Among 14 crystals of space group Immm, one with a maximum zone-centre phonon frequency without LO shift of 365.18 cm⁻¹ ± 20.00 cm⁻¹ is to be found. MACE-MPA-0 calculations in MACE are made for one candidate at a time.

For reference, mean nearest-neighbour distance is listed below for all candidates, taken from calculations made earlier.

```
candidate  mean nearest-neighbour distance (Å)
SiSn3S8                                   2.42
SiSn3O8                                   1.92
ZnSn2O3                                   2.14
Nb3WSi8                                   2.65
Si3SnO8                                   1.81
Fe3Pd                                     2.51
Eu2MgO3                                   2.31
SiSn3Se8                                  2.58
InSbSe3                                   2.87
Zr2VN3                                    2.20
Ca2ZnO3                                   2.27
La2TaN3O                                  2.15
AgAuBi2                                   2.94
Co2PtSi6                                  2.35
```

For crystals of space group Immm, earlier results indicate that the maximum zone-centre phonon frequency without LO shift is mostly lower when the mean nearest-neighbour distance is larger. This trend was applied when selecting candidates. For SiSn3O8, the first candidate, a maximum zone-centre phonon frequency without LO shift of 772.06 cm⁻¹ is calculated. The value lies above the target, and a candidate with a larger mean nearest-neighbour distance is taken: Fe3Pd (2.51 Å), which gives 242.78 cm⁻¹. Fitting a straight line to the last two results gives a mean nearest-neighbour distance of about 2.37 Å. So Co2PtSi6 is next, at 2.35 Å. Its result is 370.79 cm⁻¹. The search is complete at this point. The crystal sought is this one, found after three runs.